Adjusting strain along [100] under uniaxial stress to reach a target mean nearest-neighbour distance in Al2SbAs (C222)

At which strain along [100] under uniaxial stress does Al2SbAs (C222) have a mean nearest-neighbour distance of 2.533 Å, to within 0.001 Å? Calculations with PET-OMat-S in UPET 0.3.1 are used to answer this. The available settings are -4.5, -3, -1.5 and 0 %, and runs at settings in between are not possible.

Starting at 0 %, the calculation gives 2.545 Å. At present the value is too high. Physics tells us that stretching a crystal usually moves its atoms apart, so −1.5 % comes next. Its result is 2.540 Å. From the last two runs, a straight line puts the target at about −3.6 %. Closest to that is −3 %, with a result of 2.537 Å. Following a linear estimate from the last two results, the target lies near −5.0 %, so the next run is at −4.5 %. It gives 2.533 Å. This lies within the tolerance, so the search ends here.